# A screen of films with (11-20) faces by electron affinity

To find which of 10 films with (11-20) faces reached an electron affinity of 2.913 eV, within 0.070 eV, candidates were calculated singly with HSE03 in VASP. Before these calculations, the crystal structures had been relaxed with PBE. Earlier calculations had already given the band gap of each candidate, as listed below.

\begin{tabular}{lrrr}
\hline
candidate & crystal structure & film & band gap (eV) \\
\hline
HgCdSe2(11-20) & – & 9 Å, Se at the surface & 1.65 \\
CdHgSeS(11-20) & – & 9 Å, S at the surface & 1.74 \\
AlBSbAs(11-20) & R3m & 7.8 Å & 1.09 \\
AlN(11-20) & wurtzite & 9.4 Å & 3.95 \\
Be3Se2S(11-20) & – & 11 Å, S at the surface & 3.83 \\
AlInP2(11-20) & – & 8 Å, P at the surface & 2.00 \\
BeSe(11-20) & wurtzite & 7.3 Å & 3.94 \\
ZnCdTeSe(11-20) & P3m1 & 8.7 Å & 2.12 \\
Si3Sn(11-20) & P3m1 & 6.1 Å, H-capped & 2.50 \\
SiGe(11-20) & P3m1 & 7.9 Å, H-capped & 1.71 \\
\hline
\end{tabular}

Among films with (11-20) faces, a larger band gap had mostly gone together with a smaller electron affinity in earlier results. The search made use of this.

The calculation for AlBSbAs(11-20), the first candidate, gave 4.221 eV.

The value was too high, pointing to a larger band gap. The next candidate, Si3Sn(11-20) with 2.50 eV, gave 2.935 eV.

That was close enough to 2.913 eV, so this crystal was the one the search had been looking for. It took two runs.